The aim is to find the share of Sc replaced by Al at which the maximum zone-centre vibration frequency of ScN (rock salt) reaches 598 cm⁻¹, within 10 cm⁻¹. This is determined from PBEsol calculations in the unnamed code. No runs can be made at settings other than 0, 25, 50, 75 and 100 %.

The search begins at 0 %, which gives 536 cm⁻¹.

Starting from an extreme setting gave a value that is too low. That leaves settings on one side only, and the next run, with 50 %, gives 630 cm⁻¹.

The linear estimate from the last two runs is about 33 %. The closest setting that can be run is 25 %, and it gives 561 cm⁻¹.

The target of 598 cm⁻¹ lies between the results for the neighbouring settings 25 % and 50 %. Neither result is within the tolerance, so the search ends without a match. The closest is 50 % at 630 cm⁻¹, and linear interpolation places the target near 38 %.